A survey of crystals of space group P4/nmm for a chosen maximum instantaneous d-shell moment

Our goal is a maximum instantaneous d-shell moment of 2.699 μB, within 0.090 μB, and the candidates are 15 crystals of space group P4/nmm. Each is calculated separately with PBEsol+DMFT using w2dynamics 1.1.5 on the bands of Quantum ESPRESSO 7.5. Before these calculations, the crystal structures had been relaxed with a different method, namely PBEsol. The calculations assume a paramagnet at 600 K.

The maximum lasting d-shell moment of every candidate is already known from earlier calculations, as the following table shows.

\begin{tabular}{lr}
\hline
candidate & max. lasting moment of a d shell (μB) \\
\hline
RbMnP & 1.859 \\
BaMnAsF & 4.535 \\
Mn2AlCo4Ge & 3.333 \\
RbMnBi & 3.932 \\
FeCoPtMo & 2.351 \\
CoNiPd4 & 1.886 \\
TiMnCo4Pb2 & 3.636 \\
KMnSb & 4.666 \\
ZnFe2Co4Si & 2.507 \\
MnAlGe & 1.803 \\
CsVSb & 1.297 \\
TiMnCo4Si2 & 3.277 \\
CaMnAsF & 4.350 \\
CsFeSb & 1.654 \\
TiMnCo4Sn2 & 3.552 \\
\hline
\end{tabular}

For crystals of space group P4/nmm, earlier results suggest that the maximum lasting d-shell moment and the maximum instantaneous d-shell moment tend to rise together: a larger maximum lasting d-shell moment mostly comes with a larger maximum instantaneous d-shell moment. This guides the choice of candidates.

Taking CoNiPd4 first, we obtain 2.021 μB. Since the value lies below the target, we turn to a crystal with a larger maximum lasting d-shell moment, namely ZnFe2Co4Si with 2.507 μB, and obtain 2.721 μB. With that, the search is over, since this crystal matches the target within the tolerance after two runs.